Dependence of the volume per atom of Si3Ge3N8 (C2) on strain along [001] under uniaxial stress

For Si3Ge3N8 (C2), the strain along [001] under uniaxial stress is sought that gives a volume per atom of 10.40 Å³, with a tolerance of 0.01 Å³. All runs use PET-OMAD-S in UPET. The available settings are limited to -3, -2, -1 and 0 %, and each run uses one of these.

Starting at 0 %, the calculation yields 10.43 Å³.

The current result is too high. It is known that stretching a crystal usually gives it more volume, so the search moves to -1 %, where the value is 10.40 Å³.

This meets the target of 10.40 Å³ within the tolerance, and the search stops here.